# Target density of GaN (wurtzite): scan over strain along [1-100] under uniaxial stress

At which strain along [1-100] under uniaxial stress does the density of GaN (wurtzite) come to 5.927 g/cm³, within 0.006 g/cm³? Runs with PBE in VASP were made to find out. Only the settings -1, 0, +1 and +2 % were available for the runs.

A first run at 0 % gave 5.909 g/cm³.

The value so far was too low. Since stretching a crystal usually lowers its density, the next run used −1 %, which gave 5.941 g/cm³. Neither −1 % nor 0 %, adjacent among the available settings, gave a result within the tolerance, although 5.927 g/cm³ lay between their results. Interpolating linearly between the two suggested about −0.6 %. The better result came from −1 %, with 5.941 g/cm³.